### A wanted formation energy among crystals that contain sulfur

Goal: a formation energy of -1.0079 eV/atom, with a tolerance of 0.0300 eV/atom. Candidates: 11 crystals that contain sulfur. Method: LDA in SIESTA, one crystal per run.

Known in advance, the mean atomic mass of each candidate is listed below:

\begin{tabular}{lr}
\hline
candidate & mean atomic mass (u) \\
\hline
TiPtSe2S2 (P2/m) & 77.5 \\
Zn5Se4S (R3m) & 67.5 \\
Sn4SeS7 (Pm) & 64.9 \\
Sn4Te2SeS (P4/mmm) & 105.1 \\
W2Sn2Se7S (Pm) & 99.2 \\
InSbS3 (R3m) & 66.6 \\
ZnCd3Te2S2 (Cmm2) & 90.2 \\
MgPb2S3 (P-3m1) & 89.1 \\
Mg3Se2S (Cmc2\_1) & 43.8 \\
Nb3SnS8 (R3m) & 54.5 \\
Ti2TeSeS2 (P3m1) & 61.1 \\
\hline
\end{tabular}

The choice rests on earlier results for crystals that contain sulfur. There, the formation energy is mostly higher where the mean atomic mass is higher.

InSbS3 comes first, with a formation energy of -0.5442 eV/atom. The last result is above the target, so the search moves to a lower mean atomic mass. Mg3Se2S, with 43.8 u, gives -1.3575 eV/atom. A straight line through the last two results puts the target at a mean atomic mass of about 53.6 u. Closest among those left is Nb3SnS8 (54.5 u), which gives -0.9895 eV/atom. Done in three runs: this crystal is the one that was looked for.